This search finds the biaxial strain in the (100) plane for which Si3Ge (P-4m2) reaches a minimum optical phonon frequency of 118.8 cm⁻¹, with a tolerance of 0.6 cm⁻¹. Runs use PBEsol in Quantum ESPRESSO. Permitted settings for the runs are -1, 0, +1 and +2 %. Intermediate values are not available.

At +2 %, the result is 121.8 cm⁻¹.
The first run already used a setting at the end of the range, and its value came out too high. That leaves only the settings on one side of it, so the next run uses 0 %. It gives 114.8 cm⁻¹.
From a straight line through the last two points, the target lies near +1.1 %. At +1 %, the nearest setting, the result is 118.5 cm⁻¹.
The target is met within the tolerance, which ends the search.